The task: find, among 13 crystals that contain aluminium, a crystal whose volume per atom equals 20.2 Å³ to within 0.6 Å³. PET-OMat-S calculations in UPET handle one candidate at a time.

The candidates and their known mean atomic masses:

```
candidate              mean atomic mass (u)
Al5Cu4Pt (C2/m)                        58.4
Al3Ni2Ru (P4/mmm)                      49.9
V2Al5 (P4/mbm)                         33.8
NbAl6Mo (C2/m)                         43.8
HfAlPd (half-Heusler)                 104.0
Sc4AlInN6 (Pm)                         33.8
Ga3AlN4 (Pc)                           36.5
Al4CuRu (I422)                         45.4
Al5In4Ni6 (R3)                         63.1
AlGaIn4As5P (Cm)                       80.1
Al3In3Co2CuAu (Pm)                     80.4
Li2AlPt (F-43m)                        59.0
AlIn2Sb2As (P3m1)                      95.8
```

Among crystals that contain aluminium, a higher mean atomic mass mostly goes with a larger volume per atom, according to earlier results. This guides our choice of candidates.

1. We start with Al5Cu4Pt, which gives 14.4 Å³.
2. Too low, so we turn to a higher mean atomic mass and pick Al3In3Co2CuAu (80.4 u). The result is 17.4 Å³.
3. A straight line through the last two results places the target at a mean atomic mass of about 100.9 u. Among the remaining candidates, HfAlPd comes nearest, with 104.0 u, and gives 19.8 Å³.

With this the target 20.2 Å³ is reached, and this crystal is our answer. The search uses three runs.